For GaCuW2O8 (P2), the biaxial strain in the (001) plane is varied until the density equals 7.75 g/cm³ within 0.02 g/cm³. Each run uses MACE-MPA-0 in MACE. The settings at which a run can be performed are -4.5, -3, -1.5 and 0 %, and no intermediate values are available.

Starting point: 0 %, with a result of 7.63 g/cm³.

−3 % is chosen next because the value so far is too low and stretching a crystal usually lowers its density. It gives 7.87 g/cm³.

A straight line through the two latest results gives about −1.5 %. The nearest setting that can be used is −1.5 %. It gives 7.75 g/cm³.

This meets the target of 7.75 g/cm³ within the tolerance, and the search is complete after three runs.